## Target lattice parameter a of Tl4Pt (Im-3m): scan over pressure

We searched for the pressure that brought the lattice parameter a of Tl4Pt (Im-3m) to 6.50 Å, within 0.01 Å, using PET-OMAD-S calculations in UPET. Runs could be carried out only at 0, 1, 2, 3 and 4 GPa.

Starting at 0 GPa, the calculation returned 6.53 Å. The result was too high, and it is known that pressure usually shortens the lattice parameters. The search therefore moved to 2 GPa, which gave 6.46 Å. The last two runs, joined by a straight line, pointed to about 0.9 GPa. The next run was therefore made at 1 GPa, the nearest available setting, and gave 6.49 Å. With this result inside the tolerance, the search was complete after three runs.

The following table records every run, in the sequence in which it was done.

\begin{tabular}{lr}
\hline
pressure (GPa) & a (Å) \\
\hline
0 & 6.53 \\
2 & 6.46 \\
1 & 6.49 \\
\hline
\end{tabular}